Solution sheet: bulk modulus of crystals that contain tin

Task: among 16 crystals that contain tin, find one with a bulk modulus of 182.3 GPa, within 6.0 GPa. Each candidate is calculated in turn with PBE in the unnamed code. The table below gives the mean nearest-neighbour distance for each candidate. The values come from earlier calculations.

\begin{tabular}{lrr}
\hline
candidate & structure & mean nearest-neighbour distance (Å) \\
\hline
Ba4Zr2SnPbO12 & I4/mmm & 2.275 \\
GeSnO3 & R32 & 2.035 \\
ZrHfSn2O8 & Pmmm & 2.099 \\
CuAuSn8 & C222 & 2.822 \\
SrCa3Hg2Sn2 & P-4m2 & 3.351 \\
Si4SnC5 & R3m & 1.912 \\
Mg6AlSn & P-6m2 & 3.100 \\
AlCu6Sn & Pmm2 & 2.599 \\
MgSnPb4Te6 & P-3m1 & 3.198 \\
Al2SnPbO6 & P4/mmm & 2.021 \\
Ba3Zr2SnO9 & Cmmm & 2.270 \\
MgGeSn2O6 & R3 & 2.093 \\
SnSiO4 & I-4 & 1.693 \\
BaSnSO2 & P4/mmm & 2.393 \\
Sr4Sn2BiSbP4 & I4mm & 2.693 \\
Ge7Sn & P-43m & 2.534 \\
\hline
\end{tabular}

The rule for crystals that contain tin is simple. A larger mean nearest-neighbour distance mostly comes with a lower bulk modulus. So mean nearest-neighbour distance guides the search.

The calculation for SrCa3Hg2Sn2 comes first. It gives a bulk modulus of 35.3 GPa. Too low. Next is ZrHfSn2O8, whose mean nearest-neighbour distance is smaller (2.099 Å). The result is 185.7 GPa. This is the crystal we were looking for.